Using LAMMPS 22 Jul 2025 and rigid-ion Morse, we sought the biaxial strain in the (100) plane at which the density of MgZn2O3 (Cm) comes to 4.64 g/cm³, with a tolerance of 0.01 g/cm³. Runs are available only at 0, +1.2, +2.4 and +3.6 %.

A first calculation at 0 % yields 4.77 g/cm³. The current value is too high. Stretching a crystal usually lowers its density, so +1.2 % is the next choice, and it gives 4.73 g/cm³. A linear estimate from the last two runs puts the target at about +3.9 %, so we run the closest setting, +3.6 %, and get 4.64 g/cm³. That is within tolerance, so no further run is needed. The search took three runs.